Screening of crystals of space group P4/mmm that contain platinum for a target value of formation energy

A crystal with a formation energy of −0.732 eV/atom, within a tolerance of 0.030 eV/atom, is sought among 12 crystals of space group P4/mmm that contain platinum. Calculations are performed one crystal at a time, with PBEsol in GPAW 26.7.0.

For each candidate, the volume per atom has been obtained in earlier calculations. These values are listed here.

```
candidate   volume per atom (Å³)
MnFe2PdPt2                13.697
TiCu9Pt2                  12.479
PtRh                      14.332
K2PtBr4                   33.106
CoPt                      12.985
ZnTlPt2                   16.261
ZnPt                      13.966
Zr2NiPt                   17.026
Ni4Cu5Pt                  11.392
Ga2CuPt                   14.181
Co2NiPt                   11.777
LuPtSn2                   20.518
```

For crystals of space group P4/mmm that contain platinum, earlier results indicate that the formation energy is mostly lower where the volume per atom is larger. The candidates are chosen on this basis.

A first calculation for TiCu9Pt2 gave a formation energy of −0.081 eV/atom. As the last result is too high, LuPtSn2, with a larger volume per atom (20.518 Å³), was calculated next and gave −0.607 eV/atom. Since the value was above the target, K2PtBr4 was tried next, with a larger volume per atom of 33.106 Å³. The result was −1.243 eV/atom. After three runs, the search was concluded. According to the guiding rule and the values computed so far, a suitable crystal would be expected to have a volume per atom in the range from 20.518 Å³ to 33.106 Å³. None of the remaining candidates lies in this range. Of the crystals examined, LuPtSn2 came closest, with −0.607 eV/atom.